### Zr2HfTiO8 (P-4m2): the pressure required for a given minimum direct gap

What pressure brings the minimum direct gap of Zr2HfTiO8 (P-4m2) to 2.340 eV, within 0.004 eV? This was settled by calculations with PBE, using VASP. Calculations are restricted to the settings 0, 4, 8 and 16 GPa, and no others can be run.

The search was started at 0 GPa, where 2.298 eV was obtained. Since the first run already used an extreme setting and its value came out too low, the search could only continue in one direction. The next run was made at 4 GPa, which gave 2.319 eV. A linear estimate from the last two runs puts the target at about 8.0 GPa, so the nearest setting available, 8 GPa, was used next. It gave 2.341 eV. The target is met at 8 GPa, where 2.341 eV was obtained. Three runs were needed in all.

The runs referred to above are summarised in the following table, in the order in which they were performed.

```
pressure (GPa),minimum direct gap (eV)
0,2.298
4,2.319
8,2.341
```